## Finding the thickness of a film with (111) faces that gives Li2Se (antifluorite) a target ionisation energy

Goal of this workflow: an ionisation energy of 4.580 eV (within 0.009 eV) for Li2Se (antifluorite), reached by adjusting the thickness of a film with (111) faces. Each run is a PBEsol calculation in GPAW 26.7.0. You can choose from 3.4, 6.9, 10.3 and 13.7 Å. Other settings cannot be run.

Running at 13.7 Å first, we obtain 4.538 eV. With the first run at the end of the range already too low, every remaining candidate lies on one side. The workflow picks 10.3 Å and obtains 4.574 eV. This meets the target within the tolerance. The search took two runs in total.